This experiment determines, with LDA in the unnamed plane-wave code, the biaxial strain in the (001) plane at which BaBiClO2 (Cmcm) has a strain normal to the plane within 0.1 % of −0.8 %. Only the settings -2, -1, +1 and +2 % are available for the calculations.

At −2 % the first result is 0.9 %. At this stage the result is too high, and a crystal that is stretched in a plane usually gets thinner across it. Setting −1 % is therefore run next. It gives 0.5 %. Drawing a straight line through the two latest results puts the target near +2.2 %, so the next run is at +2 %. It gives −0.8 %. This meets the target of −0.8 % within the tolerance, and the search stops here.